The task is to determine the biaxial strain in the (0001) plane that brings the volume per atom of GaInP2 (P3m1) to 24.7 Å³ within 0.1 Å³. All runs use GFN1-xTB in tblite 0.8.0. Only the settings 0, +1.5, +3 and +4.5 % can be run.

Run 1 at +3 %: 25.2 Å³. The current value is too high. Since stretching a crystal usually gives it more volume, the next run uses +1.5 %. It gives 24.7 Å³. This satisfies the tolerance, so no further runs are needed. Total: two runs.